Searching crystals that contain vanadium for a wanted Fermi velocity

Question: which of 14 crystals that contain vanadium reaches a Fermi velocity of 6.989 ×10⁵ m/s, to within 0.100 ×10⁵ m/s? Candidates are run one after another with HSE06 in the unnamed plane-wave code.

The table below lists the mean nearest-neighbour distance of each candidate, as found in earlier calculations.

| candidate | mean nearest-neighbour distance (Å) |
|---|---|
| VS (NiAs type) | 2.358 |
| VB (Cmcm) | 1.998 |
| VRuGe (P-6m2) | 2.518 |
| NbV3 (P4/mmm) | 2.648 |
| VAlNi2 (Heusler) | 2.486 |
| VCu3 (P4/mmm) | 2.516 |
| VW2 (I4/mmm) | 2.666 |
| VSe (WC type) | 2.478 |
| V2Ga (I4/mmm) | 2.546 |
| V2Al (I4/mmm) | 2.548 |
| NbVMo2 (F-43m) | 2.707 |
| V3W (Fm-3m) | 2.612 |
| V2W (I4/mmm) | 2.616 |
| VRh3 (Cu3Au type) | 2.653 |

Since earlier results for crystals that contain vanadium show a larger mean nearest-neighbour distance mostly going with a higher Fermi velocity, the search follows that pattern when choosing candidates. We start with VAlNi2, which gives 4.133 ×10⁵ m/s. Too low. We move to a larger mean nearest-neighbour distance and try NbVMo2 (2.707 Å), which gives 7.014 ×10⁵ m/s. So this is the crystal we were looking for.